At which biaxial strain in the (001) plane does Ni7PtSiGe7 (Cm) have a density of 8.81 g/cm³? Tolerance 0.01 g/cm³. Runs use PBEsol in the unnamed plane-wave code. Settings are limited to -1.6, -0.8, 0, +0.8 and +1.6 %. Other values cannot be run.

Run 1, at 0 %, gives 8.88 g/cm³. The result is too high. From physics, stretching a crystal usually lowers its density. So the search goes to +1.6 %. It gives 8.75 g/cm³. By a straight line through the last two points, the target lies at about +0.86 %. The run at +0.8 %, the closest setting available, gives 8.81 g/cm³. This is within the tolerance of the target. The search ends.